Films with (11-20) faces: selection by ionisation energy

Among 9 films with (11-20) faces, one is sought whose ionisation energy lies within 0.07 eV of 4.86 eV. The ionisation energy is obtained candidate by candidate from LDA calculations in GPAW 26.7.0. The crystal structures had previously been relaxed with PBE.

The following table gives, for each candidate, the band gap as found in earlier calculations.

```
candidate         crystal structure                    film  band gap (eV)
MgZnSeS(11-20)                 P3m1                   4.0 Å           2.95
Mg4Te3Se(11-20)                P3m1                  11.3 Å           2.27
MgZnO2(11-20)                   R3m                   9.8 Å           1.78
Cd2HgSeS2(11-20)               P3m1                   8.5 Å           1.06
GaInSb2(11-20)                  R3m                   6.8 Å           0.18
Mg2PBr(11-20)                   R3m                  16.9 Å           0.65
GaInAsN(11-20)                  R3m                   7.4 Å           0.21
CsKY2F8(11-20)                    –  8 Å, Cs at the surface           6.30
ZnS(11-20)                 wurtzite                   7.7 Å           2.46
```

Among films with (11-20) faces, a larger band gap has mostly gone with a higher ionisation energy in earlier results, and the choice is guided by this.

The search begins with MgZnSeS(11-20), which gives 6.59 eV. With the result above the target, GaInSb2(11-20) follows, having a band gap of 0.18 eV, which is smaller. Its result is 4.72 eV. A linear estimate from the last two results places the target near a band gap of 0.39 eV. The closest remaining candidate is GaInAsN(11-20), at 0.21 eV, which yields 4.85 eV. The result falls within the tolerance of the target, so this is the crystal being sought.